The question for MgZn3O4 (Amm2) is at which strain along [010] under uniaxial stress its volume per atom reaches 11.97 Å³, within 0.01 Å³. I am answering it with vdW-DF-cx calculations in SIESTA. Runs are possible only at -2.4, -1.6, -0.8 and 0 %, so the answer has to come from these settings.

My first calculation was at 0 %. The result is 12.03 Å³. The value so far was too high. Since stretching a crystal usually gives it more volume, I moved to -0.8 %, on the side this points to, and obtained 12.00 Å³. From a straight line through the two most recent points, the target should be near -1.60 %. Running at -1.6 %, the closest available setting, gives 11.97 Å³. With that, the target of 11.97 Å³ is met within the tolerance, after three runs in total.

For reference, here are the runs from this report in the order in which I carried them out.

| strain (%) | volume per atom (Å³) |
|---|---|
| 0 | 12.03 |
| -0.8 | 12.00 |
| -1.6 | 11.97 |